**Finding a target transverse speed of sound among crystals that contain strontium**

Which of 9 crystals that contain strontium has a transverse speed of sound of 2.32 km/s, within 0.04 km/s? The transverse speed of sound was calculated with PBE+D3(BJ) in CP2K, one candidate at a time.

Below are the candidates with their mean atomic mass, a property known in advance.

| candidate | structure | mean atomic mass (u) |
|---|---|---|
| SrAu2 | P6/mmm | 160.5 |
| Sr3BiAs | Pm-3m | 109.4 |
| Sr3BiN | Pm-3m | 97.2 |
| SrGa3 | Cu3Au type | 74.2 |
| BaSrPb6 | Fm-3m | 183.5 |
| Sr3PbO | Pm-3m | 97.2 |
| SrAgAs | P6_3/mmc | 90.1 |
| SrSnO3 | cubic perovskite | 50.9 |
| Sr3BiP | Pm-3m | 100.6 |

The choice is guided by earlier results for crystals that contain strontium. In these, crystals with a higher mean atomic mass mostly have a lower transverse speed of sound. Starting with Sr3BiAs, the calculated transverse speed of sound is 2.14 km/s. That is too low, so a crystal with a lower mean atomic mass comes next: Sr3BiP, with a mean atomic mass of 100.6 u. It gives 2.31 km/s. This crystal meets the target of 2.32 km/s and is the one we wanted. The search took two runs.